For MoTe3O12 (R-3), the minimum direct gap is to reach 1.807 eV, within 0.003 eV. The biaxial strain in the (0001) plane needed for this is found with PBE calculations in VASP. The available runs are limited to -0.5, 0, +0.5 and +1 %.

At 0 %, the first run gives 1.799 eV. The result is too low, but one run cannot show which way to move. A second run at −0.5 % gives 1.812 eV. No setting meets the target of 1.807 eV. It lies between the results for −0.5 % and 0 %, which are neighbours. Both miss the tolerance. The nearest result is 1.812 eV, from −0.5 %. Linear interpolation puts the target at about −0.31 %.